Among 11 crystals that contain selenium, I look for one with a formation energy of -0.893 eV/atom, allowing 0.040 eV/atom either way. Each candidate is calculated separately with r2SCAN in GPAW 26.7.0. The table below gives the mean atomic mass of each candidate, which is known in advance.

| candidate | structure | mean atomic mass (u) |
|---|---|---|
| LiAlSe2 | Pna2_1 | 48.0 |
| GaSe | P6_3/mmc | 74.3 |
| Sr2NiSeO6 | I4/m | 40.9 |
| Na2Li2SeS | R3m | 28.5 |
| Cd2Pb3Te2Se3 | C2/m | 133.9 |
| GaSe | zinc blende | 74.3 |
| Mg2ZnCd3Se6 | P2/m | 77.1 |
| Cu3AsSe4 | Pc | 72.7 |
| Sn2Pb2TeSe3 | P4/mmm | 127.0 |
| Mg3Zn3Se4S2 | Pmn2_1 | 54.1 |
| NaAlSe2 | I-42d | 52.0 |

Earlier results on crystals that contain selenium link a higher mean atomic mass to a higher formation energy in most cases, and I rely on that when picking candidates.

I begin the search with Na2Li2SeS and obtain a formation energy of -1.302 eV/atom.

The result lies below the target. Next I take Mg3Zn3Se4S2, with a higher mean atomic mass of 54.1 u, and obtain -1.201 eV/atom.

A linear estimate based on the last two results points to a mean atomic mass of about 132.2 u. With 133.9 u, Cd2Pb3Te2Se3 is the closest candidate left. It gives -0.553 eV/atom.

To bring the value down, I go to a crystal with a lower mean atomic mass: Sn2Pb2TeSe3 (127.0 u). It gives -0.458 eV/atom.

Contrary to the rule of thumb, Sn2Pb2TeSe3 takes the value further from the target. Evidently the mean atomic mass does not decide everything, and I continue. Since the value is too high, I choose a crystal with a lower mean atomic mass, namely Mg2ZnCd3Se6 at 77.1 u. Its result is -0.873 eV/atom.

With this crystal I have found the one with -0.893 eV/atom, after five runs in all.